BaFe2As2 (I4/mmm): determination of the biaxial strain in the (001) plane required for a specified density of states near the Fermi level

The aim is to establish, by PBEsol calculations in VASP, the biaxial strain in the (001) plane at which the density of states near the Fermi level of BaFe2As2 (I4/mmm) equals 0.594 states/eV per atom to within 0.009 states/eV per atom. Only the settings -1.2, 0, +1.2 and +2.4 % are available for calculation.

Starting at 0 %, the value obtained is 0.655 states/eV per atom. That is too high. To establish the direction, a second run at +2.4 % was made, giving 0.538 states/eV per atom. Drawing a straight line through the two most recent results puts the target near +1.3 %. At +1.2 %, the closest available setting, the result is 0.588 states/eV per atom. That lies within tolerance, and no further runs are needed.